We seek the biaxial strain in the (0001) plane at which SiC (wurtzite) attains a volume per atom of 9.90 Å³ to within 0.02 Å³, determining it through Tersoff calculations in LAMMPS. Calculations are available only at -1, -0.5, 0, +0.5 and +1 %, so the answer has to be drawn from these settings.

Starting at 0 %, one obtains 10.09 Å³. The result so far was too high, and since stretching a crystal usually gives it more volume, the next run used -1 %, which gave 9.90 Å³. Since this meets the target of 9.90 Å³ within the tolerance, the search ended here, having required two runs in all.